**A crystal with a set maximum zone-centre phonon frequency without LO shift among crystals that contain phosphorus**

The task is to find a crystal with a maximum zone-centre phonon frequency without LO shift of 413 cm⁻¹, within 20 cm⁻¹, among 10 crystals that contain phosphorus. Calculations run one by one with PBEsol in VASP 6.6.1.

Earlier calculations give the bulk modulus for every candidate. These values are listed here.

| candidate | bulk modulus (GPa) |
|---|---|
| Ga3SbP2 (P3m1) | 69.5 |
| NaSrP (P-62m) | 40.6 |
| KNa2P (Heusler) | 25.3 |
| AlBPN (R3m) | 171.7 |
| Al6As5P (Pm) | 74.7 |
| NaPTeSe (R3m) | 42.2 |
| BiPO4 (I4_1/a) | 149.9 |
| Al3As2P (Cmc2_1) | 77.0 |
| GaRu2P (P2_1) | 198.3 |
| AlIn2Sb2P (P3m1) | 50.8 |

Among crystals that contain phosphorus, a higher bulk modulus mostly goes with a higher maximum zone-centre phonon frequency without LO shift. This is known from earlier results. The search uses it to pick candidates. First: NaSrP. Result: 248 cm⁻¹. Too low. So the next pick has a higher bulk modulus. Al3As2P, with 77.0 GPa, gives 420 cm⁻¹. This is the crystal that was looked for. The search ends here.